### Screening crystals of space group Pmmn for a wanted value of volume per atom

Here I look among 14 crystals of space group Pmmn for one with a volume per atom of 16.7 Å³ within 0.3 Å³, calculating each candidate in turn with PBEsol in VASP 6.6.1.

For every candidate the mean atomic mass is known beforehand:

| candidate | mean atomic mass (u) |
|---|---|
| AgAu | 152.4 |
| NiSi | 43.4 |
| CsRbO2 | 62.6 |
| PtRu5 | 116.7 |
| PtSi | 111.6 |
| TiNiSi2 | 40.7 |
| VNi4Mo | 63.6 |
| ZrHfSi2 | 81.5 |
| HfTiC2 | 62.6 |
| PdSi | 67.3 |
| MgZnO2 | 30.4 |
| GaInN2 | 53.1 |
| MgCdO2 | 42.2 |
| V2O5 | 26.0 |

I choose using a trend from earlier results for crystals of space group Pmmn: where the mean atomic mass is higher, the volume per atom is mostly larger as well. I begin with HfTiC2 and get a volume per atom of 11.1 Å³. Since that falls short, I pick PtRu5, with the higher mean atomic mass of 116.7 u. Its result is 13.6 Å³. The result is below the target. Next I try AgAu, whose mean atomic mass is higher (152.4 u), and obtain 16.8 Å³. This crystal is the answer, and I need no further candidates.